At what biaxial strain in the (001) plane does LaMn4Al8 (I4/mmm) reach a density of 4.854 g/cm³, to within 0.008 g/cm³? To find out, we run MACE-MPA-0 calculations in MACE 0.3.16 at several settings. Calculations are possible at -2.25, -1.5, -0.75 and 0 %, and at no other settings.

Running at 0 % first, we obtain 4.692 g/cm³. The current result is too low. It is known that stretching a crystal usually lowers its density, so the search continues with -1.5 %. This gives 4.800 g/cm³.

Going by a straight line through the two latest results, the target should be at roughly -2.25 %. So we take -2.25 %, the nearest available, and obtain 4.854 g/cm³. Since the value is within the tolerance, the workflow stops at this point.

All runs are summarised in the following table, kept in the order in which they ran.

```
strain (%),density (g/cm³)
0,4.692
-1.5,4.800
-2.25,4.854
```